This search looks among 15 films that contain lithium for one whose ionisation energy equals 6.522 eV, within 0.100 eV. Candidates are calculated one after the other with HSE06 in VASP. Before these calculations, the structures had been relaxed with a different method, PBE. Before the search begins, the band gap of each candidate is taken from earlier calculations and listed in the table that follows.

| candidate | crystal structure | film | band gap (eV) |
|---|---|---|---|
| Li2ICl(11-20) | R-3m | 10.0 Å | 4.6 |
| Li2PdH4(101) | I4/mmm | 14.7 Å | 2.7 |
| Li2Ga2Se3S(11-20) | – | 8 Å, S at the surface | 2.4 |
| Li2S(110) | antifluorite | 10.1 Å | 4.4 |
| Li2Ga2TeSe3(11-20) | – | 8 Å, Te at the surface | 2.1 |
| LiMgH3(11-20) | R3c | 7.4 Å | 4.0 |
| LiScS2(11-20) | R-3m | 7.4 Å | 3.1 |
| LiI(10-10) | wurtzite | 4.0 Å | 5.7 |
| Li3Bi(10-11) | P6_3/mmc | 11.2 Å | 1.1 |
| LiGaSe2(11-20) | – | 8 Å, Se at the surface | 2.3 |
| LiP5(100) | Pna2_1 | 5.3 Å | 1.3 |
| LiAlO2(11-20) | R-3m | 12.7 Å | 5.1 |
| Li2Zn2AsP(11-20) | R3m | 6.2 Å | 1.4 |
| LiCl(001) | rock salt | 12.9 Å | 7.0 |
| Li4BrCl3(11-20) | R-3m | 9.3 Å | 5.7 |

Earlier results for films that contain lithium show that those with a larger band gap mostly have a higher ionisation energy. The next candidate is chosen with this in mind.

1. The first crystal to be calculated is Li3Bi(10-11), and the result is 3.644 eV.
2. Since the value is too low, a candidate with a larger band gap is chosen next. This is LiI(10-10), whose band gap is 5.7 eV, and its result is 7.356 eV.
3. By a straight line through the two latest results, the target lies near a band gap of 4.7 eV. So next is Li2ICl(11-20), at 4.6 eV: 6.456 eV.

With 6.456 eV, Li2ICl(11-20) meets the target, and no further candidates need to be calculated.